We searched among 16 crystals of space group R-3 for one with a mean nearest-neighbour distance of 2.0399 Å, within 0.0500 Å, calculating the mean nearest-neighbour distance of one candidate at a time with PBEsol in the unnamed plane-wave code.

The table below listed the candidates with their mean atomic mass, which was known before the search began.

```
candidate,mean atomic mass (u)
MnFeC2O6,23
C,12
Y3Ag4,100
InMo6S8,63
Sr3TeO6,49
TaNbH2O6,37
TiNiO3,31
NaBiO3,56
PdSnH6,29
Lu2CdSiO6,59
La2TiPbO6,63
ScInO3,42
CaPbO3,59
La2InFeO6,54
CuAg5Sn6,110
CuMoF6,34
```

Earlier data on crystals of space group R-3 showed a higher mean atomic mass mostly paired with a larger mean nearest-neighbour distance. The next candidate was chosen with this in mind. For the first candidate, TiNiO3, the calculation gave 1.9013 Å. The value lay below the target, so the search moved to a higher mean atomic mass. For ScInO3, with 42 u, the calculation gave 2.0717 Å. This crystal met the target within the tolerance, and the search ended after two runs.